Which strain along [001] under uniaxial stress gives NbP (I4_1md) a uniaxial stress of -4.639 GPa, within 0.400 GPa? Each run is a PET-OMat-S+D3(BJ) calculation in UPET. Only the settings -2, -1, +1 and +2 % are open for runs.

Initial setting +1 % gives 1.722 GPa.
So far the result is too high. Because more stretching needs more tensile stress, the search moves to -2 %. The result there is -4.448 GPa.
That lies close enough to the target of -4.639 GPa, and the search stops here after two runs.